Finding the pressure that gives BaAl4 (I4/mmm) a chosen density

Using VASP 6.6.1 with PBEsol, we search for the pressure at which BaAl4 (I4/mmm) reaches a density of 3.79 g/cm³, within 0.02 g/cm³. Calculations are available only at the following settings: 0, 2, 4 and 8 GPa.

A first run at 0 GPa yields 3.55 g/cm³. The value so far is too low. Since pressure raises the density, the next setting should lie on the side this indicates, so we try 2 GPa. It gives 3.67 g/cm³. A straight line through the last two runs reaches the target at about 4.0 GPa. The nearest available setting is 4 GPa, which gives 3.79 g/cm³. This is within the tolerance of the target, so the search ends here.